The task is to find the biaxial strain in the (001) plane at which TiNbRu2 (P4/mmm) has a volume per atom of 15.38 Å³, within 0.01 Å³, using MACE-MPA-0 in MACE. Calculations are available only at the following settings: -1, 0, +1 and +2 %.

At 0 %, the first run yields 15.30 Å³.

The value so far is too low. Since stretching a crystal usually gives it more volume, the next run uses +2 %, which gives 15.50 Å³.

A straight line through the last two runs reaches the target at about +0.8 %. The nearest available setting, +1 %, gives 15.38 Å³.

The value falls inside the tolerance around the target, 15.38 Å³, and the search ends.